# CdSnSeS (single layer): the biaxial strain in its plane required for a prescribed maximum zone-centre phonon frequency without LO shift

For CdSnSeS (single layer), we searched for the biaxial strain in its plane yielding a maximum zone-centre phonon frequency without LO shift of 254.7 cm⁻¹ within 0.4 cm⁻¹, with each run calculated at the LDA level in CP2K. Runs can be carried out only at -1.6, -0.8, 0, +0.8 and +1.6 %, with no intermediate settings.

A first calculation at 0 % gives a value of 252.2 cm⁻¹. Being too low, this value called for a second run to establish the direction, and at −1.6 % we find 248.6 cm⁻¹. From a straight line through the last two points, the target should lie at roughly +1.11 %. The run at +0.8 %, the nearest setting available, yields 254.7 cm⁻¹. This agrees with the target of 254.7 cm⁻¹ within the tolerance, and the search therefore ends here.

The following table gathers the complete set of runs from the preceding discussion, ordered as they were made.

```
strain (%)  max. phonon at Γ, no LO shift (cm⁻¹)
0                                          252.2
−1.6                                       248.6
0.8                                        254.7
```